Target: a density of 13.096 g/cm³ for TaNb3W4Mo4 (Cm), within 0.006 g/cm³. To get there, the strain along [100] under uniaxial stress is changed and each run is calculated in SevenNet 0.13.0 with SevenNet-0. The available settings are -3, -1.5, 0, +1.5 and +3 %, and no others can be run.

Run 1, at 0 %, yields 13.051 g/cm³. Current value too low. As stretching a crystal usually lowers its density, -3 % is the setting to try now. It gives 13.098 g/cm³. Close enough to 13.096 g/cm³. Stopped after two runs. By interpolation, the 13.096 g/cm³ mark falls near -2.87 %.